To identify which of 14 crystals that contain germanium has a maximum zone-centre phonon frequency without LO shift of 582 cm⁻¹ within 20 cm⁻¹, we compute the maximum zone-centre phonon frequency without LO shift of individual candidates sequentially with PET-OMat-S in UPET. For every candidate, the mean atomic mass is available beforehand and is summarized in the table.

| candidate | structure | mean atomic mass (u) |
|---|---|---|
| MnGeO3 | R3c | 35 |
| HfGeO4 | P4/mmm | 53 |
| GePbI4 | C2/m | 131 |
| TiSi3Ge4 | P-43m | 53 |
| CoW2Si3Ge3 | I4mm | 81 |
| Cd2GePbO6 | R3 | 60 |
| SiGe5P8 | Pm | 46 |
| Cu2GeSe2S | Cmc2_1 | 65 |
| Si6GeSn | R3m | 45 |
| Zr3Ge3N8 | R-3m | 43 |
| Ti2Nb3Ge3 | P6_3/mcm | 74 |
| Ru4SiGe | P-6 | 84 |
| WMoGe | P3m1 | 117 |
| MgNi2AgGe2 | Pmn2_1 | 66 |

As earlier results for crystals that contain germanium show, candidates whose mean atomic mass is higher usually have a maximum zone-centre phonon frequency without LO shift that is lower. The search is steered by this trend. For the first candidate, Zr3Ge3N8, the calculation yields 805 cm⁻¹. The result being too high, the search proceeds to Ti2Nb3Ge3, whose mean atomic mass of 74 u is higher. It returns 385 cm⁻¹. From a straight line through the last two results, a mean atomic mass of about 59 u is expected to meet the target. The remaining candidate nearest to this is Cd2GePbO6, at 60 u, giving 595 cm⁻¹. With this result, the desired crystal has been found after three runs in total.